At what share of As replaced by Sb does the volume per atom of TaAsO4 (Pnna) reach 14.053 Å³, within 0.020 Å³? We answer this with MACE-MPA-0 calculations in MACE 0.3.16. Only 0, 25, 50, 75 and 100 % can be used as settings for the runs.

Starting at 100 %, we obtain 14.274 Å³.

Starting from an extreme setting gave a value above the target. That leaves only the settings on one side, and 75 % comes next, at 14.146 Å³.

From the last two runs, a linear estimate gives roughly 57 %. The run at 50 %, the closest available, yields 14.060 Å³.

This is close enough to 14.053 Å³, and the search ends after three runs.